The target is a band gap of 1.56 eV for SnO2 (rutile), within 0.02 eV. To find the thickness of a film with (100) faces that gives it, runs with RPBE+D3 in VASP were made. Only the following settings are available for the runs: 4.8, 7.2, 9.7 and 12.1 Å.

At 9.7 Å, the first run gives 1.45 eV. Since the value is too low and the direction is not yet known, a second run follows at 12.1 Å, giving 1.31 eV. The last step went the wrong way, so the next run is at 4.8 Å, on the other side. It gives 1.74 eV. The results at 4.8 Å and 9.7 Å lie on either side of the target. The run at 7.2 Å in between yields 1.55 eV. Since the result falls within the tolerance of the target, the search ends.